The question is at which thickness of a film with (010) faces the mean nearest-neighbour distance of YScAlInN4 (Cm) reaches 1.9902 Å, to within 0.0040 Å. We answer it by calculation with SevenNet-0 in SevenNet 0.13.0. We should keep in mind that runs can only be made at the following settings: 3.5, 5.3, 7 and 8.8 Å.

Starting at 5.3 Å, we find 1.9706 Å. We are too low, but one run does not show which direction raises the value. A second run at 7 Å gives 1.9768 Å. We are closer, though not yet there. Continuing to 8.8 Å, we find 1.9913 Å. This is within the tolerance, and the search is complete after three runs.